### Tuning the band gap of PbSe (Cmcm) by number of layers

The question addressed is which number of layers gives PbSe (Cmcm) a band gap of 1.004 eV to within 0.020 eV. The answer comes from a series of PBE calculations in GPAW. A prior relaxation with rev-vdW-DF2 provided the crystal structures on which these calculations are based. Runs are possible only at the following settings: 1, 2, 3 and 4 layers.

The initial run is made at 1 layer and returns 1.300 eV. With the starting setting at the edge of what is available and its result above the target, the search can only proceed in one direction. It moves to 3 layers, where the calculation returns 1.008 eV. With this, the target of 1.004 eV is met within the tolerance, and no further runs are needed.